It is to be found which of 8 films with (11-20) faces that contain oxygen reaches an ionisation energy of 6.75 eV to within 0.10 eV. For this, PBE+D3(BJ) calculations in VASP are run on one candidate at a time. The structures used here had been relaxed beforehand with PBE.

Values of band gap from earlier calculations are given below for each candidate.

| candidate | crystal structure | film | band gap (eV) |
|---|---|---|---|
| MgZn2O3(11-20) | P3m1 | 9.8 Å | 1.6 |
| ZnAlInO4(11-20) | R3m | 8.2 Å | 1.6 |
| RbLuSO(11-20) | R3m | 5.5 Å | 2.0 |
| AlBiO3(11-20) | R3c | 10.8 Å | 2.4 |
| Al2O3(11-20) | R-3c | 4.8 Å | 2.9 |
| RbLaO2(11-20) | R-3m | 7.5 Å | 2.1 |
| MgZnO2(11-20) | R-3m | 9.1 Å | 1.1 |
| Cs2O(11-20) | R-3m | 12.8 Å | 0.6 |

The selection is guided by a trend seen in earlier results for films with (11-20) faces that contain oxygen: where the band gap is larger, the ionisation energy is mostly higher as well.

1. A first calculation was made for MgZn2O3(11-20), giving 5.63 eV.
2. Since the result was too low, RbLaO2(11-20) was chosen next for its larger band gap of 2.1 eV. A value of 3.22 eV was obtained.
3. Contrary to the rule of thumb, RbLaO2(11-20) gave a value further from the target, which shows that the band gap does not decide the matter alone. The search was then continued. Since the result was too low, Al2O3(11-20) was chosen next for its larger band gap of 2.9 eV. A value of 6.68 eV was obtained.

With this result, the crystal sought is identified, and the search is stopped.